Setting the biaxial strain in the (0001) plane to reach a target mean nearest-neighbour distance in WMoSe2S2 (P3m1)

The aim was a mean nearest-neighbour distance of 2.499 Å for WMoSe2S2 (P3m1), within 0.001 Å, by varying the biaxial strain in the (0001) plane. Calculations used GFN1-xTB in tblite. Only 0, +1, +2 and +3 % are available as settings for the runs.

Starting at 0 %, we obtain 2.475 Å.

It is known that stretching a crystal usually moves its atoms apart. The result so far was too low, so the next setting was +2 %. This gave 2.490 Å.

A straight line through the last two runs points to about +3.2 %. The run at +3 %, the nearest setting, gives 2.499 Å.

The result is close enough to 2.499 Å, so no further runs were needed.